At what pressure does the minimum direct gap of MgAlInO4 (R3m) come to 3.07 eV, within 0.01 eV? Calculations with PBE in FLEUR answer this. Structural relaxation preceded the calculations and was done with PBEsol. Results are available solely for 0, 2, 4 and 6 GPa.

A first calculation at 0 GPa yields 2.92 eV. A value below the target at the outermost setting leaves settings on one side only. The next, 4 GPa, yields 3.07 eV. The result matches the target of 3.07 eV within the tolerance, so the search ends after two runs.